Finding the biaxial strain in the (010) plane that gives BN (Fmm2) a chosen in-plane stress

Below, the biaxial strain in the (010) plane is varied for BN (Fmm2) until its in-plane stress lies within 3.00 GPa of -30.00 GPa. The calculations were done in VASP 6.6.1 with rev-vdW-DF2. Keep in mind that runs exist for -2.4, -1.2, +1.2 and +2.4 % only.

At +1.2 %, the first run gives 12.20 GPa.
Given that the value is too high and that more stretching needs more tensile stress, the appropriate next setting is -2.4 %. It yields -29.17 GPa.
This meets the target within the tolerance. In total the search took two runs.